Selection of a crystal by effective hole mass from crystals of four elements

To find which of 10 crystals of four elements reaches an effective hole mass of 0.28 mₑ to within 0.07 mₑ, candidates were calculated in turn using SCAN as implemented in GPAW 26.7.0. The atomic positions and cell shapes had been optimized beforehand with PBE. Earlier calculations give the band gap for each candidate, as shown below.

| candidate | structure | band gap (eV) |
|---|---|---|
| Mg2GeSnO6 | R3 | 2.829 |
| Hf2SiGeO8 | Immm | 2.057 |
| Ba2ZrTiO6 | Fm-3m | 2.735 |
| AgHgAsS3 | Cc | 1.403 |
| Sc2GaInO6 | R3 | 3.579 |
| Al2Ga4As3P3 | Cm | 1.312 |
| AlGa2AsP2 | P3m1 | 1.465 |
| Li2NbBiO6 | R-3 | 1.571 |
| Al4SbAsP2 | Cm | 1.056 |
| ZnIn4HgS8 | F-43m | 1.082 |

Among crystals of four elements, a larger band gap has in earlier results mostly gone with a larger effective hole mass, which served as a guide in choosing the next candidate.

For Hf2SiGeO8, the first crystal calculated, the effective hole mass is 1.69 mₑ. The result lies above the target, and the search moves to a smaller band gap. For ZnIn4HgS8 (1.082 eV) the calculation yields 1.05 mₑ. As the value is above the target, Al4SbAsP2 is chosen next for its smaller band gap of 1.056 eV, and it gives 0.27 mₑ. Its result meets the target of 0.28 mₑ within the tolerance, which identifies it as the crystal sought.